Finding the biaxial strain in the (0001) plane that gives K3Cu3As2 (R-3m) a chosen effective electron mass

At which biaxial strain in the (0001) plane does the effective electron mass of K3Cu3As2 (R-3m) come to 0.46 mₑ, within 0.01 mₑ? We answer this with PBE calculations in VASP. We can run the calculation at -3, 0, +1.5 and +3 %, and at no other setting.

A run at 0 % comes first. It returns 0.42 mₑ.
Too low. A single run cannot show the direction. The next run is at +1.5 %. It yields 0.44 mₑ.
Draw a straight line through the last two points. It meets the target near +3.0 %. At +3 %, the closest setting, we get 0.46 mₑ.
The result is close enough to 0.46 mₑ. No further run is needed.